### Search among crystals that contain beryllium for a crystal with a set linear thermal expansion coefficient at 300 K

The question addressed is which of 8 crystals that contain beryllium has a linear thermal expansion coefficient at 300 K of 6.8 ×10⁻⁶/K, within 0.1 ×10⁻⁶/K. The linear thermal expansion coefficient at 300 K is calculated one candidate at a time with LDA in VASP. The following table lists the bulk modulus of the candidates, taken from earlier calculations.

| candidate | structure | bulk modulus (GPa) |
|---|---|---|
| BePd | CsCl type | 206.86 |
| Be5Pt | F-43m | 184.22 |
| ZnBeSe2 | P-4m2 | 77.59 |
| Be5Pd | F-43m | 163.34 |
| BeSe | zinc blende | 83.67 |
| Zn3BeSe4 | P-43m | 73.73 |
| Be5Co | F-43m | 164.24 |
| ZnBe3Se4 | P-43m | 80.58 |

Among crystals that contain beryllium, a higher bulk modulus has mostly been found together with a larger linear thermal expansion coefficient at 300 K in earlier results. The choice of the next candidate is guided by this.

A first calculation was made for ZnBeSe2, giving 7.0 ×10⁻⁶/K. The last result lies above the target, which points to a crystal with a lower bulk modulus. Zn3BeSe4, at 73.73 GPa, produces 6.8 ×10⁻⁶/K. This crystal is therefore taken to be the one sought, and the search is concluded after two runs.